To find the biaxial strain in the (0001) plane at which GaFe3O6 (R3) has a density of 5.159 g/cm³ (within 0.006 g/cm³), calculations were run with MACE-MPA-0 using MACE. The settings covered by the runs are -1, -0.5, 0, +0.5 and +1 %. No other settings can be checked with this data.

The search starts at 0 %, where the result is 5.215 g/cm³. At this point the value is too high. The search continues on the side given by the fact that stretching a crystal usually lowers its density, which leads to +1 % and a result of 5.157 g/cm³. This meets the target of 5.159 g/cm³ within the tolerance. The search took two runs in total.